Searching crystals that contain silicon for a target transverse speed of sound

Which of these 12 crystals that contain silicon reaches a transverse speed of sound of 4.77 km/s, to within 0.10 km/s? To find out, we run PET-OMat-S calculations in UPET, one crystal after another.

To guide the choice, here is the known mean atomic mass of each candidate.

```
candidate              mean atomic mass (u)
HfTiMo2Si4 (Pm)                          66
Si2SnC3 (P6_3mc)                         35
Si5Sn (C2/m)                             43
ZrWMo2Si4 (Pmm2)                         72
Ir4SiGe (R-3m)                          145
Si6Ge5Sn (P31m)                          54
Si12SnC3 (P3m1)                          31
Hf3TaSi8 (C222)                          78
CoNiSi (half-Heusler)                    49
Co5Ni2SiGe3 (P-6m2)                      60
ZrTiSi2Ge2 (P2)                          57
Co6Pd2Si7Ge (Pm)                         52
```

In earlier results for crystals that contain silicon, the transverse speed of sound was mostly lower where the mean atomic mass was higher. We use that to pick the next candidate.

Our first calculation is for Si2SnC3, with a result of 5.18 km/s. Above target. Going to a higher mean atomic mass, we calculate CoNiSi (49 u) and get 1.76 km/s. The result is below the target. Next is Si5Sn, whose mean atomic mass is lower at 43 u, and it comes out at 3.92 km/s. This is where the search stops. Judging by the results and the guiding rule, a matching crystal would have a mean atomic mass somewhere between 35 u and 43 u. Among the candidates not yet tried, none lies there. The closest result so far is 5.18 km/s, for Si2SnC3.